This entry follows a search among 9 crystals that contain lanthanum for a mean nearest-neighbour distance of 2.61 Å, to within 0.05 Å. Each candidate was calculated in turn with r2SCAN in VASP. Below are the candidates with their mean atomic mass, a property known in advance.

```
candidate   structure  mean atomic mass (u)
RbLaAs           Imm2                   100
LaC6            Pm-3m                    30
LaIn3      Cu3Au type                   121
LaAu             Cmcm                   168
LaYAl2O6           R3                    38
LaSi2          P4_132                    65
La2ScAlS6      P4/mmm                    54
LaFe2Si2       I4/mmm                    61
LaN2         fluorite                    56
```

The choice is guided by earlier results for crystals that contain lanthanum. In these, crystals with a higher mean atomic mass mostly also have a larger mean nearest-neighbour distance.

1. First in line is LaIn3. Its mean nearest-neighbour distance is 3.37 Å.
2. Above the target, so the search turns to a lower mean atomic mass. For LaFe2Si2, with a mean atomic mass of 61 u, the result is 2.45 Å.
3. Drawing a straight line through the two most recent results gives a mean atomic mass of roughly 71 u. Among those left, LaSi2 (65 u) is nearest, and its result is 2.64 Å.

That settles it. This crystal is the one looked for, after three runs in total.